### Screening crystals of space group P-43m for a target maximum zone-centre phonon frequency without LO shift

The aim is to find which of 14 crystals of space group P-43m has a maximum zone-centre phonon frequency without LO shift of 581 cm⁻¹, within 20 cm⁻¹. The maximum zone-centre phonon frequency without LO shift is calculated with MACE-MPA-0 in MACE, one candidate at a time. The mean atomic mass is already known for each candidate and is listed in the following table.

| candidate | mean atomic mass (u) |
|---|---|
| Li7AgO4 | 18.4 |
| VZn4N4 | 40.9 |
| La4MgP4O | 72.0 |
| Rb4HfSe4 | 92.9 |
| Cu4Sn4AsP3 | 74.7 |
| Al4SbAs3 | 56.8 |
| Mg3Zn3P4 | 39.3 |
| NaHfCu3Se4 | 78.7 |
| GaIn3Sb4 | 112.7 |
| GaIn3N4 | 58.8 |
| NbAg3S4 | 68.1 |
| Nb2Cd3Bi4 | 151.0 |
| Y2Mg3P4 | 41.6 |
| Ge7C | 65.1 |

In earlier results for crystals of space group P-43m, candidates with a higher mean atomic mass have mostly had a lower maximum zone-centre phonon frequency without LO shift. This is used here to narrow the choice. The first candidate is Rb4HfSe4, and its maximum zone-centre phonon frequency without LO shift comes out as 216 cm⁻¹. Since the last result is too low, Li7AgO4 is chosen next for its lower mean atomic mass of 18.4 u. The calculation gives 580 cm⁻¹. This crystal is therefore the one that was looked for, and the search ends here.